Finding the right strain along [010] under uniaxial stress for a chosen transverse strain in CdSnSbBr (Pmmn)

Calculations with PBEsol, run in VASP, are used here to find the strain along [010] under uniaxial stress that brings the transverse strain of CdSnSbBr (Pmmn) to 0.525 % within 0.060 %. The calculations can only be run at a fixed set of settings: -1.5, -0.75, +0.75 and +1.5 %.

A first calculation is made at +0.75 %. It returns -0.282 %.

The result so far is too low, and physics points the way: a crystal that is stretched in one direction usually shrinks across it. Moving accordingly to -0.75 % gives 0.286 %.

Going by a straight line through the last two runs, the target should be near -1.38 %. The nearest setting, -1.5 %, produces 0.558 %.

This lands close enough to the target of 0.525 %, and the search stops there.